**A search among crystals that contain magnesium for a chosen maximum zone-centre phonon frequency without LO shift**

I searched 10 crystals that contain magnesium for a maximum zone-centre phonon frequency without LO shift of 629.90 cm⁻¹, allowing 30.00 cm⁻¹. The calculations were made with MACE-MPA-0 in MACE, one candidate after another. Earlier calculations provide the volume per atom for all of the candidates, which I list here.

```
candidate     structure  volume per atom (Å³)
Mg4Ni3             C2/m                16.343
MgAlRh2         Heusler                14.300
BaMgAsCl         P4/nmm                28.892
Mg3Sn2O5           Immm                13.652
MgVO3              Cmcm                14.604
Mg2Si      antifluorite                21.267
CaLiMg2          P4/mmm                25.694
K2MgPbO4          F-43m                24.055
SrMgO4             I422                11.951
MgWO4          I4_1/amd                13.374
```

To choose the next candidate, I relied on earlier results for crystals that contain magnesium: those with a larger volume per atom mostly show a lower maximum zone-centre phonon frequency without LO shift.

I began with MgVO3, whose maximum zone-centre phonon frequency without LO shift came out as 939.30 cm⁻¹. Since this exceeds the target, I turned to a crystal with a larger volume per atom, namely Mg2Si (21.267 Å³), and obtained 237.62 cm⁻¹. Joining the last two results by a straight line suggests a volume per atom of about 17.542 Å³. I took Mg4Ni3 (16.343 Å³), the nearest of those left, and obtained 300.68 cm⁻¹. I regret that the search ended without finding a crystal that meets the requirement. By the rule that guided it and by the results obtained, the volume per atom of the wanted crystal should fall between 14.604 Å³ and 16.343 Å³. No untried candidate lies in that interval. Of all the crystals computed, MgVO3 came closest, with 939.30 cm⁻¹.